The task is to find the biaxial strain in the (001) plane at which GeSn3O8 (C2/m) has a volume per atom of 11.56 Å³, within 0.01 Å³. The calculations use PBEsol in VASP 6.6.1. Runs are possible only at 0, +1, +2 and +3 %.

At 0 %, the first calculation gives 11.48 Å³.

So far the value is too low. It is known that stretching a crystal usually gives it more volume. This points to +1 % as the next setting. The result is 11.56 Å³.

The result is close enough to the target. No further runs are needed.